Task: find which of 10 crystals of four elements has a formation energy of -2.02 eV/atom, within 0.07 eV/atom. The formation energy is calculated for one candidate at a time, with PBEsol in GPAW 26.7.0. The table lists the known mean atomic mass of each candidate.

| candidate | mean atomic mass (u) |
|---|---|
| ZrTiSe2S2 (Cmmm) | 60.2 |
| HfTiCrN3 (P3m1) | 53.4 |
| Zr2HfPb3S9 (Cmmm) | 84.7 |
| Mg2GeSnO6 (Pm) | 33.6 |
| NaTlSb2Te4 (C2/m) | 122.7 |
| HgSnPbS3 (I4mm) | 103.8 |
| TaNb2PdSi4 (Pm) | 73.2 |
| Ba2LaTaO6 (C2/m) | 69.1 |
| NiPd2IrGe2 (P-6m2) | 101.5 |
| TiTaAl3Co (Amm2) | 61.4 |

Earlier results on crystals of four elements are used here. In that group, the formation energy is mostly higher where the mean atomic mass is higher.

First candidate: HgSnPbS3. Its formation energy is -0.36 eV/atom. Above target. Next candidate: ZrTiSe2S2, whose mean atomic mass is lower at 60.2 u. Result: -1.21 eV/atom. Too high. We choose Mg2GeSnO6, with a lower mean atomic mass of 33.6 u. It gives -1.99 eV/atom. The target was -2.02 eV/atom. This crystal meets it, so the search stops.